Tuning the density of Al8GaInAs10 (Cm) by biaxial strain in the (100) plane

We search for the biaxial strain in the (100) plane that brings the density of Al8GaInAs10 (Cm) to 4.08 g/cm³. The tolerance is 0.01 g/cm³. All runs use PET-OMat-S in UPET. We can run at -2, -1, 0, +1 and +2 %. No other settings are possible.

At +1 %, the first run yields 3.90 g/cm³. So far the result is too low. Since stretching a crystal usually lowers its density, the next run uses −1 %. The result is 4.02 g/cm³. A straight line through the two latest points suggests −2.0 %. Running at −2 %, as close as the settings allow, gives 4.07 g/cm³. The tolerance is met, so the search ends. It took three runs in total.